The question here is at which strain along [001] under uniaxial stress the volume per atom of TaVWN3 (Amm2) reaches 9.96 Å³, within 0.01 Å³. We answer it with PET-OMat-S calculations in UPET. The available settings are limited to -2.4, -1.2, 0, +1.2 and +2.4 %.

We start at 0 % and get 10.02 Å³.

Our current value is too high, and stretching a crystal usually gives it more volume. The search therefore moves to −2.4 %, which gives 9.89 Å³.

The last two runs, joined by a straight line, put the target at roughly −1.1 %. At −1.2 %, the closest setting to that, the result is 9.96 Å³.

This is close enough to the target, and no further runs are needed.